The aim here is to find the strain along [010] under uniaxial stress at which the volume per atom of FeNi (C2/m) reaches 11.450 Å³, to within 0.020 Å³. This was done with calculations using MEAM in LAMMPS. For this part of the report, the only settings that could be modelled were -3, -1.5, 0, +1.5 and +3 %.

The search began with a run at 0 %, giving 11.524 Å³. It is known that stretching a crystal usually gives it more volume. As the result up to this point was too high, this pointed towards -3 %, which gave 11.364 Å³.

A linear estimate based on the last two runs gives about -1.4 %. The nearest available setting is -1.5 %, and there the result is 11.445 Å³. This lies close enough to the target of 11.450 Å³, and the search was therefore stopped after three runs.